Matching a target effective hole mass within crystals with the rock-salt structure

Our aim is a crystal with an effective hole mass of 0.48 mₑ, within 0.05 mₑ, among 14 crystals with the rock-salt structure. We calculate candidates one after the other with r2SCAN in Quantum ESPRESSO 7.5. These calculations start from structures that we relax beforehand with PBEsol. For each candidate, the band gap is already known from earlier calculations:

```
candidate  band gap (eV)
CsF                6.185
NaCl               5.944
KCl                5.818
SrS                2.889
NaBr               4.941
CsI                4.556
RbI                4.493
SrO                3.821
RbBr               4.846
NaI                4.528
MgO                5.490
CaS                2.807
LiCl               7.393
MgS                3.554
```

Among crystals with the rock-salt structure, a larger band gap mostly goes with a larger effective hole mass, according to earlier results. The search uses this to pick candidates.

We start with NaBr, which gives 1.01 mₑ. The last value lies above the target, so the next candidate needs a smaller band gap. We choose MgS (3.554 eV), which gives 0.52 mₑ. With this result the crystal matches 0.48 mₑ, and the search stops after two runs.